## Finding the pressure that gives Ni3Pt (Cu3Au type) a desired change in volume per atom

Using UPET with PET-OMat-S, we looked for the pressure at which Ni3Pt (Cu3Au type) attains a change in volume per atom of -1.037 %, accepting results within 0.100 %. Runs are available at 2, 4, 6 and 8 GPa and at no other settings.

A first run at 8 GPa returns -3.610 %.

Because the first run was already at a limit of the range and came out too low, the remaining choices all fall on one side. 6 GPa was next in line and produced -2.781 %.

A straight line through the last two runs reaches the target at about 1.8 GPa. The nearest available setting is 2 GPa, which gives -0.971 %.

This is close enough to -1.037 % to satisfy the tolerance, and the search stops at this point.